Calculations with MACE-MPA-0 in MACE were used to find the share of In replaced by Al that brings the density of InAgO2 (P6_3/mmc) to 6.59 g/cm³ within 0.04 g/cm³. The computed settings are restricted to 0, 16.7, 50, 83.3 and 100 %.

The initial calculation at 16.7 % yields 6.76 g/cm³. The value is too high. To determine the direction of change, a second run at 83.3 % was made, which gives 6.24 g/cm³. A linear estimate based on the last two runs gives about 38 %. Of the available settings, 50 % is closest. It yields 6.60 g/cm³. This value lies within the tolerance of the target, and the search stops here.